The task is to locate the share of Cl replaced by Br for which the maximum zone-centre vibration frequency of Cs2TeCl6 (Fm-3m) equals 264.3 cm⁻¹, with a tolerance of 3.0 cm⁻¹. All runs use PBEsol in VASP. Runs can be carried out at 0, 16.7, 50, 83.3 and 100 %, and at no other settings.

Starting at 83.3 %, the calculation returns 242.8 cm⁻¹. Because the value falls short of the target and one run gives no direction, the next calculation is made at 100 %, with the result 193.2 cm⁻¹. Since the last step moved away from the target, the search turns to the other side, to 16.7 %, which gives 270.4 cm⁻¹. The target lies between the results at 16.7 % and 83.3 %, so the next run is made at 50 %, between the two. It gives 255.5 cm⁻¹. The target 264.3 cm⁻¹ falls between the results for 16.7 % and 50 %, which are adjacent settings. Both miss the tolerance. Closest: 16.7 %, at 270.4 cm⁻¹. A straight line between the two results crosses the target near 30 %.

The runs described above are listed below in the order in which they were carried out.

| share replaced (%) | max. vibration at Γ (cm⁻¹) |
|---|---|
| 83.3 | 242.8 |
| 100 | 193.2 |
| 16.7 | 270.4 |
| 50 | 255.5 |